# Dependence of the change in volume per atom of HfPbSO2 (P4/mmm) on pressure

The pressure at which HfPbSO2 (P4/mmm) attains a change in volume per atom of -2.430 %, within 0.300 %, is sought through calculations with PBE in VASP. The computed data cover only the settings 3, 6, 9 and 12 GPa.

Run one, at 6 GPa, gives -4.676 %. The value is too low, and one run does not show which way to go, so 9 GPa is tried next: -6.606 %. By a straight line through the two latest runs, the target lies at about 2.5 GPa, so 3 GPa is next, giving -2.501 %. The target of -2.430 % is thus met within the tolerance.